Among 15 crystals that contain barium, a maximum zone-centre phonon frequency without LO shift of 779.55 cm⁻¹, within 20.00 cm⁻¹, is sought. Each candidate is calculated in turn with PET-MAD-S 1.6 in UPET.

For each candidate, the volume per atom from earlier calculations is:

| candidate | volume per atom (Å³) |
|---|---|
| BaSnN3 (cubic perovskite) | 15.2 |
| BaSb2 (P6/mmm) | 36.7 |
| BaTiO3 (P6_3/mmc) | 13.2 |
| BaSrF4 (P4/mmm) | 18.0 |
| BaLiBi (P-6m2) | 33.8 |
| Ba2VInO6 (P4/mmm) | 13.6 |
| Ba3ZrSn2O9 (P-3m1) | 14.4 |
| Ba2Na2CS (P-6m2) | 25.2 |
| Ba2MgBr6 (P-3m1) | 34.2 |
| Ba3SnO4 (I4/mmm) | 20.1 |
| BaAlS2F (P4/mmm) | 19.0 |
| BaHfGeCl (R3m) | 26.7 |
| BaPd2SbP (P4mm) | 23.5 |
| BaHfS3 (P3m1) | 25.2 |
| Ba2ZrHfSe6 (P-3m1) | 28.7 |

Earlier results for crystals that contain barium show that a larger volume per atom mostly goes with a lower maximum zone-centre phonon frequency without LO shift. This guides the choice of candidates.

Ba2MgBr6 is calculated first and gives 303.60 cm⁻¹.

The result lies below the target, so BaSrF4 is tried next, as its volume per atom is smaller (18.0 Å³). It gives 339.07 cm⁻¹.

The value lies below the target, so BaTiO3 is chosen for its smaller volume per atom, 13.2 Å³. It yields 777.03 cm⁻¹.

The result is within the tolerance. This crystal is the one sought, found after three runs.